### Tuning the volume per atom of NiPt5Si3 (Amm2) by biaxial strain in the (001) plane

Goal: find the biaxial strain in the (001) plane that brings the volume per atom of NiPt5Si3 (Amm2) to 13.88 Å³ within 0.01 Å³, using PBEsol calculations in VASP. Runs are available only at -3, -2, -1 and 0 %.

The first run, at 0 %, gives 13.95 Å³. Status: the value is too high. From physics, stretching a crystal usually gives it more volume. I therefore ran -2 % next, which returned 13.84 Å³.

From the last two runs, a linear estimate points to about -1.3 %, so I chose -1 % as the nearest available setting. It gives 13.88 Å³. That meets the target within tolerance. I ended the search after three runs.

Below is a summary of each run mentioned so far, kept in the order they were made.

| strain (%) | volume per atom (Å³) |
|---|---|
| 0 | 13.95 |
| -2 | 13.84 |
| -1 | 13.88 |